SiGe (Pmma): the biaxial strain in the (100) plane that gives a wanted maximum zone-centre phonon frequency without LO shift

Question: which biaxial strain in the (100) plane gives SiGe (Pmma) a maximum zone-centre phonon frequency without LO shift of 485.31 cm⁻¹, to within 0.80 cm⁻¹? Runs with GPAW 26.7.0 at the PBEsol level settle it. Runs are available only at -3, -2, -1 and 0 %.

The run at 0 % comes first and gives 479.73 cm⁻¹.

Since the first run was already at an end of the range and came out too low, all remaining settings lie on one side. -2 % is next and gives 490.75 cm⁻¹.

A straight line through the last two runs reaches the target near -1.0 %. The nearest available setting, -1 %, gives 485.34 cm⁻¹.

This lies close enough to the target of 485.31 cm⁻¹, and the search is complete after three runs.